The aim is to find the pressure at which the lattice parameter a of Y2O3 (P-3m1) reaches 3.64 Å, within 0.01 Å. Calculations with PBE in VASP are used to answer this. Runs can be performed at 0, 2.5, 5 and 10 GPa, and at no settings in between.

At 0 GPa, the first calculation gives a value of 3.67 Å. At this point the result is too high. It is known that pressure usually shortens the lattice parameters. This points the search toward 2.5 GPa, where the value is 3.66 Å. The last step brought the value closer but not far enough, so 5 GPa is tried next, with a result of 3.64 Å. The result lies within the tolerance, and the search is complete after three runs.